Lattice parameter a of TiTaNb5N7 (I4mm) as a function of pressure

The aim is the pressure giving TiTaNb5N7 (I4mm) a lattice parameter a of 3.0936 Å, within 0.0010 Å, found by PW91 calculations in SIESTA. Results are available solely for 0, 2, 4 and 8 GPa.

At 0 GPa the result is 3.0993 Å. With the current value too high, the search moves to 4 GPa, because pressure usually shortens the lattice parameters. This setting gives 3.0872 Å.

By a straight line through the two latest runs, the target lies at about 1.9 GPa, so 2 GPa is next, giving 3.0931 Å. As this lies within the tolerance, no further runs are needed. The search took three runs.